**Screening crystals of space group P2_13 for a crystal with a given minimum optical phonon frequency**

The aim is to find which of 13 crystals of space group P2_13 has a minimum optical phonon frequency of 69 cm⁻¹ within 2 cm⁻¹. Calculations with PBEsol in VASP 6.6.1 treat the candidates one after the other.

Earlier calculations provide the bulk modulus of each candidate, listed in the following table.

| candidate | bulk modulus (GPa) |
|---|---|
| NiAsS | 129.8 |
| HfSO | 154.2 |
| AlCo | 178.6 |
| NaO3F | 28.1 |
| NiSbS | 114.8 |
| CoSbS | 135.6 |
| PdAsS | 121.7 |
| AlPd | 167.0 |
| IrSbS | 161.9 |
| AlRu | 204.8 |
| NiSi | 200.4 |
| GaRh | 195.9 |
| PdAsSe | 114.9 |

Among crystals of space group P2_13, earlier results indicate that the bulk modulus and the minimum optical phonon frequency mostly rise together, with a higher bulk modulus pointing to a higher minimum optical phonon frequency. This guides the search.

1. AlCo comes first, with a calculated minimum optical phonon frequency of 141 cm⁻¹.
2. This is too high, so we turn to a crystal with a lower bulk modulus: NaO3F, with a bulk modulus of 28.1 GPa, gives 69 cm⁻¹.

This makes it the crystal sought, and the search stops here.